For NiPd3Ge4 (Pm) I look for the biaxial strain in the (001) plane at which the volume per atom comes to 16.116 Å³, within 0.020 Å³, using MACE-MPA-0 calculations in MACE 0.3.16. The runs I have available cover -1.2, 0, +1.2 and +2.4 % and nothing in between.

At 0 % I obtain 15.802 Å³.

So far the result is too low, and I know that stretching a crystal usually gives it more volume. That points me to +2.4 %. It gives 16.111 Å³.

The result lies within the tolerance of the target, so I am done after two runs.